Calculations with PBE in the unnamed code, performed for one candidate at a time, were used to find which of 10 crystals that contain sodium has an effective hole mass of 2.725 mₑ, within 0.090 mₑ.

Below, the candidates are listed together with their band gap, taken from earlier calculations.

| candidate | structure | band gap (eV) |
|---|---|---|
| NaLuSeS | I4_1md | 1.97 |
| NaNbS3 | R3c | 0.92 |
| Na4CaTe2Cl2 | I4/mmm | 1.11 |
| KNaH2Se2 | Pm | 2.28 |
| NaLiNbSbO6 | R3 | 2.64 |
| Na2CuAgI4 | P-42m | 1.76 |
| Ba2NaTa3O10 | P4/mmm | 2.20 |
| NaLi3Al4O8 | C2 | 4.29 |
| NaSrLaTi4PbO12 | P-42m | 1.73 |
| NaAu7O4 | C2/m | 0.57 |

Guided by earlier results for crystals that contain sodium, candidates were chosen on the basis that a larger band gap mostly goes with a larger effective hole mass among them.

We began with Na4CaTe2Cl2, whose effective hole mass comes out as 0.625 mₑ. Next, KNaH2Se2 was chosen for its larger band gap of 2.28 eV, since the previous value was too low. It yields 0.782 mₑ. With the value below the target, we turned to NaLi3Al4O8, whose band gap is larger at 4.29 eV, giving 2.745 mₑ. With this result within the tolerance, the crystal meets the target of 2.725 mₑ, and no further candidates were examined.